Selecting from crystals that contain gallium by band gap

Which of 17 crystals that contain gallium has a band gap of 3.0 eV, within 0.2 eV? We calculate the band gap one candidate at a time with WC in FLEUR MaX-R8.1. The geometries used here come from earlier relaxations with LDA.

For all candidates, the mean atomic mass is known in advance:

| candidate | mean atomic mass (u) |
|---|---|
| LuAlGa2S6 (R3) | 53.38 |
| GaAlN2 (P-4m2) | 31.18 |
| ScGaIn2O6 (R3) | 44.03 |
| GaInO2 (P6_3/mmc) | 54.14 |
| AlGaIn2O6 (R3) | 42.23 |
| LiGaO2 (P6_3/mmc) | 27.17 |
| AlGaIn2O6 (P-6m2) | 42.23 |
| GaAlP2 (P-4m2) | 39.66 |
| Ga2CS (P3m1) | 45.88 |
| La2GaInO6 (R-3) | 55.84 |
| GaNi6Si (P4/mmm) | 56.25 |
| La2AlGaO6 (R-3) | 47.05 |
| ScGa5N6 (P3m1) | 39.80 |
| AlGa2InS6 (R3) | 47.36 |
| Ga3SbAsP (Imm2) | 72.80 |
| GaAl3N4 (P-43m) | 25.84 |
| NaGaF4 (R-3m) | 28.12 |

Since earlier results for crystals that contain gallium mostly pair a higher mean atomic mass with a smaller band gap, we choose candidates accordingly.

Our first calculation, for LuAlGa2S6, yields 1.1 eV. The value is too low, and GaAlP2, having a lower mean atomic mass of 39.66 u, is therefore examined. It gives 1.4 eV. Since the value falls short, we try GaAl3N4, whose mean atomic mass is lower at 25.84 u. It gives 3.4 eV. Drawing a straight line through the latest two results gives a mean atomic mass of about 28.60 u. We calculate NaGaF4 (28.12 u) and obtain 4.6 eV. Against expectation, NaGaF4 moved the result away from the target. The mean atomic mass is clearly only part of the picture, and we continue. To bring the value down, the search moves to a higher mean atomic mass and takes GaAlN2 (31.18 u), which gives 2.9 eV. With this result the crystal meets the target of 3.0 eV, and we stop after five runs.